Which share of Si replaced by Sn puts the volume per atom of Si3N4 (P6_3/m) at 15.3 Å³, allowing 0.3 Å³ either way? Runs with PET-MAD-S 1.6 in UPET provide the answer. Runs were possible at a fixed set of values, namely 0, 16.7, 66.7, 83.3 and 100 %.

We start at 66.7 %. The result is 14.5 Å³. That is too low. A single run does not show which way to go, so a second run follows at 0 %. It gives 10.4 Å³. A linear estimate from the last two runs puts the target near 80 %. We run at 83.3 %, the nearest setting. The result is 15.3 Å³. It lies within the tolerance of the target. No further run is needed.